This section determines, by calculation with PBE in Quantum ESPRESSO, the pressure that gives HfO2 (P4_2/nmc) a change in volume per atom of -7.00 % to within 0.30 %. At settings other than 5, 10, 15 and 20 GPa, no runs could be done.

Starting at 20 GPa, one obtains -8.62 %.

The first run was made at one end of the available range of settings, and its value was too low. Only settings on one side therefore remain, and the next run, at 15 GPa, gives -6.88 %.

With this value the tolerance is met, and the search is complete.

Interpolation between the runs places a value of exactly -7.00 % at about 15.34 GPa.